At which biaxial strain in the (001) plane does the mean nearest-neighbour distance of ZnBeTeS (Cm) reach 2.2804 Å, within 0.0020 Å? Calculations with MACE-MPA-0 in MACE answer this. Calculations can be done at -1.6, -0.8, 0, +0.8 and +1.6 % and at no other setting.

The first value, obtained at 0 %, is 2.2850 Å. It is known that stretching a crystal usually moves its atoms apart. With the current value too high, the search continues at -1.6 %, which yields 2.2696 Å. A straight line through the last two runs reaches the target at about -0.48 %. The nearest setting available is -0.8 %, which gives 2.2772 Å. The neighbouring settings -0.8 % and 0 % give results on either side of 2.2804 Å, but neither lies within the tolerance. The closer of the two is -0.8 %, with 2.2772 Å. A straight line between the two results reaches 2.2804 Å at about -0.47 %.